Among 10 crystals of space group Pm that contain nitrogen, which one has a Debye temperature of 641.55 K, within 20.00 K? I find out with PET-OMAD-S calculations in UPET, one crystal at a time.

For each candidate, the mean nearest-neighbour distance is known from earlier work, and I collect the values in the following table.

\begin{tabular}{lr}
\hline
candidate & mean nearest-neighbour distance (Å) \\
\hline
AlGa4In3N8 & 1.966 \\
Sr3CaBr2N2 & 2.677 \\
HfSiGeN4 & 1.819 \\
HfSi3Ge2N8 & 1.778 \\
NbZn2BiN4 & 1.996 \\
Ga3In2Sb3N8 & 2.004 \\
YSc2AlN4 & 2.032 \\
Al3GaInB3N8 & 1.714 \\
Al5GaN6 & 1.897 \\
YAlIn2N4 & 2.040 \\
\hline
\end{tabular}

To pick candidates, I rely on what earlier results show for crystals of space group Pm that contain nitrogen: those with a larger mean nearest-neighbour distance mostly have a lower Debye temperature.

My first calculation is for YAlIn2N4, which gives 399.17 K.

The result is below the target. I therefore choose Al3GaInB3N8, with a smaller mean nearest-neighbour distance of 1.714 Å, and get 808.23 K.

The last two results, joined by a straight line, point to a mean nearest-neighbour distance of about 1.847 Å. I pick HfSiGeN4, the nearest remaining candidate with 1.819 Å, which gives 430.71 K.

A straight line through the last two results puts the target at a mean nearest-neighbour distance of about 1.760 Å. Of the candidates left, HfSi3Ge2N8 comes nearest (1.778 Å), and it gives 526.01 K.

At this point I have to report that the search found nothing. From the rule I followed and the results collected, the mean nearest-neighbour distance of the wanted crystal should lie between 1.714 Å and 1.778 Å. No candidate still on my list has a mean nearest-neighbour distance in that range. For comparison, the closest result was HfSi3Ge2N8's, 526.01 K.